### Finding the biaxial strain in the (0001) plane that gives SiO2 (P6_222) the wanted minimum direct gap

The goal is a minimum direct gap of 5.71 eV for SiO2 (P6_222), with a tolerance of 0.01 eV, and the setting we vary is the biaxial strain in the (0001) plane. Each run is an LDA calculation in SIESTA. Just so it's clear, the relaxation of the structures was done earlier, with PBEsol. Runs exist for -2.4, -1.2, 0, +1.2 and +2.4 %. Those are the only settings we can pick from.

Starting at -2.4 %, the result is 5.61 eV. So the opening run was at the edge of the range, and it gave too low a value. There is no room to go further out, which means every remaining candidate is on one side. We take 0 % next and get 5.71 eV. This is close enough to the target of 5.71 eV, and we can stop.